# The strain normal to the plane of MnCo (CsCl type) as a function of biaxial strain in the (111) plane, and where it meets the target

The question is at which biaxial strain in the (111) plane the strain normal to the plane of MnCo (CsCl type) reaches -0.75 %, to within 0.20 %. We answer it by calculation with PBEsol in GPAW 26.7.0. It is worth stating the constraint explicitly: the only settings available for runs are -3, -1.5, +1.5 and +3 %.

The first calculation is done at -1.5 %. It gives 1.02 %. The value so far is too high. Since a crystal that is stretched in a plane usually gets thinner across it, the next setting should lie on the side this indicates, and so we take +3 %, which gives -1.52 %. From a linear estimate based on the last two runs, the target should lie near +1.6 %. The run at +1.5 %, as close as the settings allow, gives -0.84 %. This is within the tolerance, and the search is complete after three runs.

It helps to have the runs side by side, so here they are in the order in which they were performed.

| strain (%) | normal strain (%) |
|---|---|
| -1.5 | 1.02 |
| 3 | -1.52 |
| 1.5 | -0.84 |